Searching films that contain magnesium for a target electron affinity

We search 13 films that contain magnesium for an electron affinity of 4.22 eV within 0.10 eV, computing one candidate at a time with PBE in CP2K. Before these calculations, another method, PBEsol, relaxed the structures. For each candidate we already know the band gap from previous calculations, as the table shows.

```
candidate	crystal structure	film	band gap (eV)
Mg3Zn5Ge2O10(11-20)	–	8 Å, Ge at the surface	2.2
Li3Mg4CuN4(101)	–	12 Å, Cu at the surface	1.3
Mg2P2O7(110)	C2/m	5.0 Å	4.5
Mg2OsH6(111)	Fm-3m	15.3 Å	3.3
Mg5Zn5Te4Se6(11-20)	–	10 Å, Te at the surface	2.3
Mg2SnO4(010)	Pbam	9.8 Å	3.0
MgTa2O6(001)	P4_2/mnm	4.6 Å	1.7
MgCoF4(010)	Cmmm	6.6 Å	0.8
MgAlInO4(11-20)	R3m	4.9 Å	1.8
MgZnSe2(11-20)	P3m1	6.1 Å	2.5
MgGeN2(11-20)	P3m1	8.0 Å	0.8
Mg2CdO3(010)	Immm	8.9 Å	1.9
Mg2SnS3(010)	Immm	8.2 Å	1.1
```

Among films that contain magnesium, those with a larger band gap mostly have a smaller electron affinity in earlier results, and this guides our choice. For Mg5Zn5Te4Se6(11-20), the first candidate, you obtain 3.39 eV. The value is too low. Next is Li3Mg4CuN4(101), whose band gap of 1.3 eV is smaller, and the result is 2.24 eV. The result for Li3Mg4CuN4(101) moves away from the target, against the rule of thumb, so the band gap is not all that counts. The search continues. To raise the value, you take MgGeN2(11-20), with a smaller band gap (0.8 eV), and obtain 4.23 eV. The value is close enough to 4.22 eV, so this crystal is the answer.